Using PBEsol in GPAW, we looked for the share of Pb replaced by Sn at which the density of PbSe (rock salt) equals 7.8 g/cm³ to within 0.1 g/cm³. Runs are only possible at the following settings: 0, 25, 50, 75 and 100 %.

Starting from 0 %, the result is 8.4 g/cm³.

The first run used the setting at the very end of the range, and its result came out too high. That leaves only the settings on one side of it, so the next run used 50 %, which gave 7.4 g/cm³.

Drawing a straight line through the last two results puts the target near 30 %, so we run at 25 %, the closest setting available, and get 7.9 g/cm³.

This lies within the tolerance of the target, so the search ends here, after three runs.

Here is the full list of runs from this page, kept in the order we ran them.

```
share replaced (%),density (g/cm³)
0,8.4
50,7.4
25,7.9
```